Biaxial strain in the (001) plane required for a given minimum direct gap of AlHO2 (Pmn2_1)

Target: a minimum direct gap of 7.4 eV for AlHO2 (Pmn2_1), within 0.1 eV. Variable: biaxial strain in the (001) plane. Method: r2SCAN+rVV10 in VASP. The available settings are restricted to -1.5, 0, +1.5 and +3 %.

A first calculation at 0 % gives 7.0 eV. The value is too low. With a single run the direction is unknown, so a second run follows at +3 %, giving 6.2 eV. Fitting a straight line to the last two results puts the target near -1.5 %. The run is made at -1.5 %, the nearest available setting, and gives 7.4 eV. This meets the target of 7.4 eV within the tolerance, and the search is complete after three runs.